For Mg2Zn4Se5S (P3m1), the question is which share of Zn replaced by Cd brings the mean nearest-neighbour distance to 2.52 Å, within 0.01 Å. Runs with PBE in VASP settle it. Calculations are available only at the following settings: 0, 25, 50, 75 and 100 %.

The first run, at 50 %, gives 2.54 Å. That lies above the target, but from one point we cannot yet tell the direction. A second run at 0 % gives 2.48 Å. A straight line through the last two points meets the target at about 33 %. The nearest available setting, 25 %, yields 2.52 Å. This lies within the tolerance of the target, so the search ends after three runs.

For reference, the runs are gathered below in the sequence in which they were performed.

```
share replaced (%)  mean nearest-neighbour distance (Å)
50                                                 2.54
0                                                  2.48
25                                                 2.52
```